Which of 11 films with (11-20) faces that contain sulfur has an electron affinity of 4.08 eV, within 0.06 eV? The electron affinity is calculated with HSE06 in VASP, one candidate at a time. All structures used here come from an earlier relaxation with PBEsol. Earlier calculations give the following values of band gap for the candidates.

```
candidate          crystal structure                    film  band gap (eV)
ZnBeS2(11-20)                    R3m                   9.0 Å           3.70
CdHgSeS(11-20)                     –  8 Å, Se at the surface           2.23
Mg3Hg2SeS4(11-20)                R3m                   6.2 Å           2.62
Ge4SnTe2S3(11-20)                R3m                   4.0 Å           1.64
Mg4TeSeS2(11-20)                P3m1                   6.3 Å           3.45
ZnHgS2(11-20)                      –   8 Å, S at the surface           2.43
Al2CS(11-20)                     R3m                   3.4 Å           2.64
NaBiS2(11-20)                   R-3m                   6.1 Å           0.96
HgS(11-20)                  wurtzite                   8.3 Å           1.81
PbS(11-20)                 NiAs type                  10.2 Å           0.22
Pb2SeS(11-20)                   R-3m                   4.2 Å           2.28
```

Earlier results for films with (11-20) faces that contain sulfur show that those with a larger band gap mostly have a smaller electron affinity. This guides the choice of the next candidate.

The search begins with ZnBeS2(11-20), whose electron affinity is 3.17 eV.

Below the target. Next is CdHgSeS(11-20), with a band gap of 2.23 eV, which is smaller. The calculation gives 4.09 eV.

This crystal is the one that was looked for, so the search stops here.